### Finding the biaxial strain in the (010) plane that gives Co2NiCu2 (Imm2) a target volume per atom

At which biaxial strain in the (010) plane does the volume per atom of Co2NiCu2 (Imm2) reach 10.838 Å³, within 0.006 Å³? Calculations with PBEsol in VASP answer this. Only the settings -0.5, 0, +0.5 and +1 % are available for runs.

Run 1 at 0 %: 10.761 Å³. It is known that stretching a crystal usually gives it more volume. As the value so far is too low, +1 % is chosen next and yields 10.835 Å³. The result lies within the tolerance of the target, and the search stops after two runs.